For Si3Ge3N8 (Cc), the pressure is varied until the density is within 0.02 g/cm³ of 4.32 g/cm³. The runs use PBE in VASP. Only the following settings can be computed: 0, 5, 10 and 20 GPa.

The first run, at 20 GPa, gives 4.61 g/cm³.

The next run uses 5 GPa and gives 4.32 g/cm³. It was chosen because the value so far is too high and pressure raises the density.

The value falls inside the tolerance, which ends the search.